Using LDA in the unnamed code, we will calculate the formation energy of 12 crystals of space group I-4m2 one by one until we find one at −1.68 eV/atom, allowing a deviation of 0.10 eV/atom.

Earlier calculations give the mean nearest-neighbour distance of each candidate, listed in the table below.

```
candidate   mean nearest-neighbour distance (Å)
Si2Ge3C                                   2.215
LaNbSi2O8                                 1.730
SrNiWAs2                                  2.582
FeO                                       1.879
LaNbGe2O8                                 1.828
Mn2SeO                                    2.098
Si12SnC3                                  2.070
Li2FeNiO4                                 1.892
CdPbSeS                                   2.795
Si2Sn3C                                   2.407
YNbSiGeO8                                 1.752
YNbSiGeSe8                                2.382
```

Among crystals of space group I-4m2, those with a larger mean nearest-neighbour distance have mostly shown a higher formation energy in earlier results. That rule guides the choice here.

1. To start, we calculate Mn2SeO and obtain −0.60 eV/atom.
2. Because the result is too high, we choose LaNbGe2O8, whose mean nearest-neighbour distance of 1.828 Å is smaller. Its result is −2.55 eV/atom.
3. Using a straight line through the two latest results, the estimate is a mean nearest-neighbour distance of about 1.948 Å. Of the candidates left, Li2FeNiO4 (1.892 Å) is closest, and its result is −1.71 eV/atom.

This crystal matches the target, which ends the search after three runs.